At which pressure does the mean nearest-neighbour distance of Al2O3 (R-3c) reach 1.801 Å, within 0.001 Å? To answer this, we ran rigid-ion Morse calculations in LAMMPS. Keep in mind that results exist only at 0, 2, 4 and 8 GPa.

Starting at 0 GPa, we get 1.816 Å. So far the result is too high. We know that pressure usually brings the atoms closer together, so the search moves to 2 GPa. That run gives 1.812 Å. The last two points, joined by a straight line, hit the target at about 7.5 GPa. At 8 GPa, the nearest setting on offer, the result is 1.801 Å. This lands within the tolerance around the target of 1.801 Å, so no further runs are needed.